Setting the density of SrSiO3 (cubic perovskite) by adjustment of the biaxial strain in the (001) plane

Calculations with UPET, using PET-OMAD-S, are employed to determine the biaxial strain in the (001) plane at which the density of SrSiO3 (cubic perovskite) equals 5.636 g/cm³ to within 0.004 g/cm³. Calculations are, however, available only at -1.5, -1, -0.5 and 0 %, so the answer must be drawn from these settings alone.

Starting at 0 %, one obtains 5.578 g/cm³.

−0.5 % is the setting taken next. The reasoning is straightforward: the value is at present too low, and stretching a crystal usually lowers its density. At −0.5 % the calculation gives 5.608 g/cm³.

A straight line through the last two runs reaches the target at about −0.97 %. The nearest available setting is −1 %, which gives 5.637 g/cm³.

With the target met to within the tolerance, nothing further is required.